Runs with PBE in the unnamed code are used to locate the biaxial strain in the plane normal to [001] at which the width of the top valence band of SiC (wurtzite) equals 3.63 eV, within 0.01 eV. Only the following settings are open for runs: 0, +0.6, +1.8, +2.4 and +3 %.

At +3 % the first run gives 3.59 eV.

The starting setting was the end of the available range, and its value was too low. The search can move in one direction only. Next: +2.4 %, giving 3.63 eV. That meets the target 3.63 eV within tolerance. Search stopped after two runs.